A screen of crystals of four elements for a target effective hole mass

We searched 12 crystals of four elements for an effective hole mass of 0.331 mₑ (within 0.080 mₑ). The effective hole mass of each candidate was computed in turn with PW91 in SIESTA. Before the calculations reported here, each structure was relaxed with PBE. Each candidate's band gap is already available from earlier calculations, and we list these values here.

```
candidate	band gap (eV)
Sr2TiSnO6 (P4/m)	2.2
NaScSn2O6 (I-42m)	1.3
MgZn2SeS2 (P3m1)	1.8
ScAlInN3 (P3m1)	1.7
YScInN3 (Imm2)	1.1
Mn2ZnCdTe4 (R3m)	0.5
Sr2ZrSnO6 (P4/m)	2.9
CaPtB2O6 (R-3)	2.2
Ge2SnTe2Se (Cm)	0.3
AlInCdO4 (R3m)	0.9
Al6Sb3AsP2 (Cm)	0.4
Zr4BiSb3O14 (R-3m)	2.1
```

Earlier work on crystals of four elements shows that their band gap and effective hole mass mostly rise together: a larger band gap tends to mean a larger effective hole mass. This informs our choice.

The first candidate is AlInCdO4, with an effective hole mass of 2.984 mₑ.

The result exceeds the target, which points to a smaller band gap. We therefore take Ge2SnTe2Se (0.3 eV) and obtain 0.279 mₑ.

This is close enough to 0.331 mₑ to satisfy the tolerance, and we take this crystal as the result.